Using PET-MAD-S 1.6 in UPET 0.3.1, the bulk modulus is calculated for one candidate after another, in order to find which of 12 crystals of space group Pm reaches 188 GPa within 6 GPa. The table below lists the mean nearest-neighbour distance of each candidate, as obtained in earlier calculations.

| candidate | mean nearest-neighbour distance (Å) |
|---|---|
| V2W2Si5Ge3 | 2.56 |
| ZrTi3Si4 | 2.50 |
| Ti4NbRuC3N3 | 2.11 |
| Y2Sc3InN6 | 2.15 |
| AlGaIn6N8 | 2.05 |
| Al4Ga2In2As5N3 | 2.13 |
| Zn3Be2Te3SeS | 2.37 |
| Cd2Hg2TeSeS2 | 2.61 |
| Al2Ga3InN6 | 1.92 |
| Si5SnN8 | 1.75 |
| Ag6AsPSe8 | 2.41 |
| AlGa5As3P2N | 2.26 |

Among crystals of space group Pm, the bulk modulus has in earlier results mostly fallen as the mean nearest-neighbour distance rises, and the search is guided accordingly. The search begins with ZrTi3Si4. Its bulk modulus is calculated to be 135 GPa. Since the value is too low, a candidate with a smaller mean nearest-neighbour distance is chosen, namely AlGa5As3P2N (2.26 Å). The calculation gives 79 GPa. The rule of thumb fails for AlGa5As3P2N, whose result moved away from the target. The mean nearest-neighbour distance is thus not decisive on its own, and further candidates are calculated. To raise the result, the search moves to a smaller mean nearest-neighbour distance: Al2Ga3InN6, with 1.92 Å, gives 188 GPa. This crystal is therefore the one sought, and the search ends.